Question: at which uniaxial strain along z does the pressure of SrTiO3 (cubic perovskite) reach 4.47 GPa, within 0.30 GPa? Calculations with PBEsol in the unnamed code answer it. Runs are possible only at -2.4, -1.8, -1.2 and -0.6 %.

Starting at -2.4 %, the calculation returns 4.94 GPa. The current result is too high. It is known that stretching a crystal lowers the pressure in it. This points to -1.2 %, which gives 2.34 GPa.

The runs at -2.4 % and -1.2 % enclose the target. Between them lies -1.8 %, which gives 3.61 GPa. No setting reaches 4.47 GPa within the tolerance. -2.4 % and -1.8 % are neighbours, and their results bracket the target, but neither lies within the tolerance. The closest is -2.4 %, with 4.94 GPa. A straight line between the two results reaches 4.47 GPa at about -2.19 %.